We sought the biaxial strain in the (0001) plane at which the strain normal to the plane of AlB2PN2 (P3m1) reached -0.265 % to within 0.050 %, using PET-OMat-S calculations in UPET 0.3.1. Only the settings -1.5, -0.75, +0.75 and +1.5 % were accessible to the calculations.

Starting at -0.75 %, we obtained 0.408 %. Because a crystal that is stretched in a plane usually gets thinner across it, and the value so far was too high, we moved to +1.5 %. It gave -0.256 %. The value was within the tolerance, which ended the search.